# Matching a desired minimum direct gap within a set of crystals that contain hafnium

Our question is which of 11 crystals that contain hafnium has a minimum direct gap equal to 1.7 eV, within a tolerance of 0.1 eV. We answer it by calculating one candidate at a time, with PBE in GPAW. The table below lists the formation energy of each candidate, as known from earlier calculations.

| candidate | formation energy (eV/atom) |
|---|---|
| Hf3TiO8 (P4/mmm) | -3.1987 |
| HfTiGe2O6 (Pmm2) | -2.2097 |
| Hf2In2O7 (C2/m) | -2.4473 |
| BaSrHfTiO6 (Pmmm) | -3.1800 |
| Ba2ZrHfO6 (Fm-3m) | -3.2992 |
| Hf5SiN8 (R-3m) | -1.2967 |
| Hf2NiPtSn2 (R3m) | -0.7808 |
| Hf2Pt2SeS7 (Cm) | -0.8783 |
| BaSrHfSnO6 (I-4) | -2.7570 |
| HfTiPb2O6 (Imm2) | -2.3791 |
| Sr2ZrHfO6 (Pmm2) | -3.2774 |

Earlier results for crystals that contain hafnium show that those with a higher formation energy mostly have a smaller minimum direct gap. We use this trend to guide our choice.

To begin with, we calculate Hf2In2O7 and find a minimum direct gap of 2.6 eV.

Since the value is too high, the next candidate should have a higher formation energy. We take Hf5SiN8 (-1.2967 eV/atom) and find 1.2 eV.

This is too low, so we next choose a crystal with a lower formation energy: HfTiGe2O6, whose formation energy is -2.2097 eV/atom. It gives 2.2 eV.

At this point the search has no crystal to propose. With 1.7 eV as the goal, the results so far and the rule we followed indicate a formation energy between -2.2097 eV/atom and -1.2967 eV/atom for the wanted crystal. None of the remaining candidates has a value in that range. For reference, the closest result was that of Hf5SiN8, at 1.2 eV.